## Search for the biaxial strain in the (0001) plane that gives MoN (P6_3/mmc) the wanted volume per atom

Calculations with PBEsol (unnamed code) were used to establish which biaxial strain in the (0001) plane brings the volume per atom of MoN (P6_3/mmc) to 9.57 Å³, with a tolerance of 0.02 Å³. At -2.4, -1.6, -0.8 and 0 %, and at no other setting, runs could be performed.

At 0 %, the initial value is 9.81 Å³.

Given that stretching a crystal usually gives it more volume, and that the value so far is too high, the next setting is -0.8 %. It gives 9.70 Å³.

A linear estimate from the last two points puts the target near -1.75 %, so the next run is at -1.6 %, the closest available setting. It yields 9.58 Å³.

That is close enough to 9.57 Å³, and the search concludes after three runs.